The volume per atom of AlP (zinc blende) as a function of biaxial strain in the (001) plane

For AlP (zinc blende), the biaxial strain in the (001) plane is sought at which the volume per atom equals 20.410 Å³ within a tolerance of 0.020 Å³. The volume per atom is calculated with revPBE+D3 using SIESTA 5.4.2. Calculations are available only at -1, -0.5, 0, +0.5 and +1 %.

A first calculation at 0 % yields 20.450 Å³. Stretching a crystal usually gives it more volume, as is known. As the value so far is too high, the search continues with −1 %, which produces 20.244 Å³. With the target enclosed by the runs at −1 % and 0 %, the next calculation is placed between them, at −0.5 %. It yields 20.348 Å³. The target of 20.410 Å³ lies between the results for −0.5 % and 0 %, which are neighbouring settings, but neither result is within the tolerance. The closer of the two is 0 %, with 20.450 Å³. Linear interpolation between the two results reaches the target at about −0.20 %.